The target is a Fermi velocity of 6.48 ×10⁵ m/s for FeCo (CsCl type), with a tolerance of 0.01 ×10⁵ m/s. The setting varied is the pressure. Each run uses r2SCAN+rVV10 in VASP 6.6.1. Calculations could be carried out at 0, 1.5, 3 and 4.5 GPa and at no other settings.

The first run, at 4.5 GPa, gives 6.35 ×10⁵ m/s. Since the first setting lies at one end of the range, a result that is too low leaves only one side open. The search moves to 1.5 GPa. This run gives 6.48 ×10⁵ m/s. This is close enough to the target value of 6.48 ×10⁵ m/s. The search therefore ends.